I have 11 crystals of space group Pm-3m that contain aluminium to choose from, and I want one with a maximum zone-centre phonon frequency without LO shift of 462.60 cm⁻¹ within 10.00 cm⁻¹. I compute the maximum zone-centre phonon frequency without LO shift for one candidate at a time, with MACE-MPA-0 in MACE. The table below gives the mean nearest-neighbour distance of each candidate, as known from earlier calculations.

```
candidate  mean nearest-neighbour distance (Å)
Y3AlO                                    2.577
La3AlN                                   2.739
Sc3AlO                                   2.380
CaAl6                                    2.735
Nb15Al                                   2.855
Ti3AlSi                                  2.472
Nb3AlN4                                  2.203
Ti3AlC                                   2.249
AlNi3C                                   2.039
Cr3AlN                                   2.076
LaAl6                                    2.670
```

I used a trend from earlier results for crystals of space group Pm-3m that contain aluminium. Those with a larger mean nearest-neighbour distance mostly have a lower maximum zone-centre phonon frequency without LO shift.

I started with Ti3AlC. Its maximum zone-centre phonon frequency without LO shift comes out as 558.30 cm⁻¹. Since the result is too high, I moved to Ti3AlSi, whose mean nearest-neighbour distance is larger at 2.472 Å. The result is 582.53 cm⁻¹. The rule of thumb failed for Ti3AlSi, whose result moved away from the target. The mean nearest-neighbour distance alone does not settle it, so the search continues. Since the result is too high, I moved to CaAl6, whose mean nearest-neighbour distance is larger at 2.735 Å. The result is 438.48 cm⁻¹. From a linear estimate over the last two runs, the mean nearest-neighbour distance should be about 2.691 Å. The closest remaining candidate is LaAl6 at 2.670 Å, which gives 466.42 cm⁻¹. This crystal is the one that matches the target of 462.60 cm⁻¹, so the search is complete.